Which of 9 crystals of space group C2/m has a Young's modulus of 114.2 GPa, within 10.0 GPa? We calculate the Young's modulus one candidate at a time with PET-OMat-S in UPET. Earlier calculations give the mean nearest-neighbour distance of each candidate. They are listed below.

```
candidate   mean nearest-neighbour distance (Å)
Ti2W5                                      2.72
ScAl2In2N5                                 2.13
Ti3Al8                                     2.73
Ni5Te8                                     2.60
CrFeB8                                     1.78
NbReSi4                                    2.64
Sn4TeSe2S                                  3.01
Ti5MoN6                                    2.10
MnFe6                                      2.45
```

We use a trend from earlier results for crystals of space group C2/m: where the mean nearest-neighbour distance is larger, the Young's modulus is mostly lower. First candidate: MnFe6, with 207.5 GPa. The value is above the target. We move to a larger mean nearest-neighbour distance and try Ti2W5 (2.72 Å), which gives 205.7 GPa. Too high. Next is Sn4TeSe2S, whose mean nearest-neighbour distance is larger, at 3.01 Å. The result is 49.4 GPa. Below target. Ti3Al8 has a smaller mean nearest-neighbour distance, 2.73 Å, and gives 162.9 GPa. Summary: no hit. Expected mean nearest-neighbour distance: between 2.73 Å and 3.01 Å, based on the results and the search rule. Untried candidates in that range: none. Closest result: Ti3Al8, with 162.9 GPa.